The task is to find, among 9 crystals of four elements, a crystal whose effective electron mass is 1.116 mₑ within 0.010 mₑ. We use PBEsol in VASP 6.6.1 and calculate one candidate after the other. The following table shows the band gap for all candidates, known from earlier calculations.

\begin{tabular}{lr}
\hline
candidate & band gap (eV) \\
\hline
LuGa2BiO6 (P4/mmm) & 2.0 \\
Li2TaNbO6 (P4/m) & 2.0 \\
ZrGe2SnO8 (P-1) & 2.6 \\
MgZn3Cd3Se7 (R3m) & 0.8 \\
LaYMgO4 (Aem2) & 3.8 \\
AlPb2SbO6 (P4/mmm) & 1.0 \\
GaInBi2O6 (P-6m2) & 1.3 \\
Mg3Pb3Se2S4 (Cm) & 0.9 \\
Mg4ZnCdAs4 (Pm) & 0.5 \\
\hline
\end{tabular}

To choose the next candidate, we use a trend seen in earlier results for crystals of four elements: those with a larger band gap mostly have a larger effective electron mass.

1. Starting with MgZn3Cd3Se7, we get an effective electron mass of 0.084 mₑ.
2. Since we are below the target, we move to a larger band gap and try LaYMgO4, with a band gap of 3.8 eV. This gives 1.123 mₑ.

That is close enough to the target of 1.116 mₑ, so the search ends with this crystal after two runs.